**Matching the density of Ge13Sn (Cm) to a target by changing the biaxial strain in the (010) plane**

Calculations with PBE in GPAW 26.7.0 are used to find at which biaxial strain in the (010) plane the density of Ge13Sn (Cm) comes to 5.208 g/cm³, within 0.020 g/cm³. The choice of setting is limited to -3, -2, -1 and 0 %.

We start at 0 %. The result is 5.091 g/cm³. The value so far is too low. Since stretching a crystal usually lowers its density, the next setting is −1 %. It gives 5.166 g/cm³. A linear estimate from the last two runs puts the target near −1.6 %. We run at −2 %, the closest setting, and get 5.243 g/cm³. Between −2 % and −1 % there is no further setting to try. Their results enclose 5.208 g/cm³, yet neither is within the tolerance. The closer one is −2 %, at 5.243 g/cm³. A linear estimate places the target near −1.5 %.